Value of share of As replaced by P giving a required density for GaAs (zinc blende)

For GaAs (zinc blende), the share of As replaced by P is varied until the density is 4.6 g/cm³ within 0.1 g/cm³. All runs use PBE+D3 in SIESTA. Calculations can be run at 0, 25, 50, 75 and 100 % only.

The search starts at 100 %, with a result of 4.0 g/cm³. Run one, at the limit of the range, gave too low a value, which leaves the settings on one side. Of these, 75 % is next and yields 4.3 g/cm³. The last two runs, joined by a straight line, put the target at about 50 %. The run at 50 %, nearest available, gives 4.6 g/cm³. The result is within the tolerance, and the search stops.